# Volume per atom of La2SO2 (P-3m1) as a function of biaxial strain in the (0001) plane

For La2SO2 (P-3m1), the volume per atom is to be brought to 19.9 Å³, within 0.1 Å³, by choice of biaxial strain in the (0001) plane. Each run is a calculation with LDA in CP2K. Only the following settings are available for calculation: 0, +1.5, +3 and +4.5 %.

The first run, at 0 %, gives 19.0 Å³. The current result is too low. It is known that stretching a crystal usually gives it more volume. The search therefore moves to +1.5 %, which yields 19.3 Å³. From the last two runs, a straight line puts the target near +4.5 %. Taking the closest setting, +4.5 %, gives 19.9 Å³. This meets the target 19.9 Å³ within the tolerance. The search ends, having taken three runs.